Screening crystals of space group Amm2 by formation energy

The task: find one of 8 crystals of space group Amm2 whose formation energy is -1.77 eV/atom, within 0.06 eV/atom. We calculate candidates one by one with HSE06 in VASP 6.6.1.

Earlier calculations give the volume per atom of each candidate. The table lists them.

| candidate | volume per atom (Å³) |
|---|---|
| ZnGeO3 | 14.4 |
| CdCu2SnSe2S2 | 23.1 |
| Li8SiSnO8 | 9.7 |
| ZnSiO3 | 13.1 |
| ZnSnO3 | 16.8 |
| Zn4AlGaAg2Se8 | 24.0 |
| Li8ZrSnO8 | 10.5 |
| Ba3SnO4 | 20.1 |

Among crystals of space group Amm2, a larger volume per atom mostly goes with a higher formation energy, as earlier results show. This guides our next pick.

ZnSiO3 goes first. It gives -2.32 eV/atom. The result lies below the target. The next candidate needs a larger volume per atom. We take ZnSnO3 (16.8 Å³) and get -1.39 eV/atom. Fit a straight line to the last two results. The target sits at a volume per atom of about 15.3 Å³. ZnGeO3, with 14.4 Å³, is the best match left and yields -1.65 eV/atom. Compare the remaining candidates with the range from 13.1 Å³ to 14.4 Å³. The results so far and the search rule put the wanted volume per atom inside this range. No untried candidate lies inside it. The search therefore ends without a result. Of the crystals computed, ZnGeO3 gives the closest value, -1.65 eV/atom.